Question: which of the 10 crystals of three elements has a formation energy of -2.358 eV/atom, within 0.100 eV/atom? I calculate the formation energy with PBE+U in VASP, one candidate at a time.

Earlier calculations give the following volume per atom for the candidates:

```
candidate           volume per atom (Å³)
MnHgF4 (I4/mcm)                     13.7
Ca3Mn2O6 (R-3c)                     12.1
Eu2Rh3Sn5 (Cmc2_1)                  22.5
Gd3Os2Ge3 (Cmcm)                    20.9
Tl14Fe2O9 (P3)                      23.6
MnAg5F8 (P-1)                       16.5
Eu2Re15Ge2 (R-3m)                   17.2
FeBO3 (R-3c)                         9.3
Pr2NiO4 (P4_2/ncm)                  13.6
Mg2NiF6 (P4_2/mnm)                  11.3
```

My choice follows earlier results for crystals of three elements, in which a larger volume per atom mostly came with a higher formation energy.

First candidate: Gd3Os2Ge3. Its formation energy comes out as -0.579 eV/atom.

Above target, so I go to MnHgF4, with a smaller volume per atom of 13.7 Å³, and get -2.297 eV/atom.

That is the one. I stop here.